We want the share of Al replaced by Sb that brings the lattice parameter a of AlRu (CsCl type) to 2.96 Å, allowing 0.01 Å either way. Calculations with HSE12s in the unnamed plane-wave code settle this. The workflow supports runs at 0, 6.25, 12.5 and 25 % and at no other settings.

The first run, at 6.25 %, gives 2.98 Å.

The result is too high, and with just one run the direction is unclear. We therefore try 25 %, which gives 3.01 Å.

Since the last step made things worse, the next run is on the other side, at 0 %, and it gives 2.96 Å.

That is inside the tolerance for a target of 2.96 Å, so we stop after three runs.

To keep things easy to follow, all runs are collected below in the order they were done.

```
share replaced (%),a (Å)
6.25,2.98
25,3.01
0,2.96
```